We look for a crystal with a band gap of 2.252 eV, allowing 0.100 eV, among 13 crystals of space group R-3m. One candidate at a time is calculated with LDA (VWN) in FLEUR MaX-R8.1. All structures were first relaxed with PBEsol. Only then were the listed properties calculated, with a different method.

The table below lists each candidate with its mean atomic mass, which is known in advance.

| candidate | mean atomic mass (u) |
|---|---|
| Ca2NCl | 32.4 |
| CsLaS2 | 84.0 |
| LiAlO2 | 16.5 |
| HfSi5N8 | 30.8 |
| CdPbTe2 | 143.7 |
| ZrTi2WC4 | 52.4 |
| SnP3 | 52.9 |
| InTlS2 | 95.8 |
| Si5SnN8 | 26.5 |
| AgAsSe2 | 85.2 |
| ErNbC2 | 71.0 |
| GaInN2 | 53.1 |
| NaWO2 | 59.7 |

For crystals of space group R-3m, previous results suggest a simple guide: where the mean atomic mass is higher, the band gap is mostly smaller. The candidates are picked with this in mind.

The first candidate is AgAsSe2, with a band gap of 0.000 eV. That is too low, so the next candidate has a lower mean atomic mass: ZrTi2WC4, with 52.4 u. It gives 0.000 eV. The result falls short, and the next choice is LiAlO2, whose mean atomic mass of 16.5 u is lower. It yields 6.407 eV. A linear estimate from the last two results places the target near a mean atomic mass of 39.8 u. The closest remaining candidate is Ca2NCl, at 32.4 u. It gives 2.190 eV. That is within the tolerance of the target, and this crystal is the one we wanted.